**Biaxial strain in the (001) plane and the in-plane stress of Ta2VC3 (Immm)**

Calculations with r2SCAN in GPAW show at which biaxial strain in the (001) plane the in-plane stress of Ta2VC3 (Immm) comes to −17.395 GPa, within 2.000 GPa. The available settings are -2.4, -1.2, +1.2 and +2.4 %. No others can be used.

First, a run at +1.2 %. It gives 7.798 GPa. The value so far is too high. It is known that more stretching needs more tensile stress. The next run therefore used −1.2 % and gave −8.534 GPa. The last two runs suggest, on a straight line, about −2.5 %. So the next run is at −2.4 %, the nearest setting. It gives −17.646 GPa. This matches the target within the tolerance, so the search ends after three runs.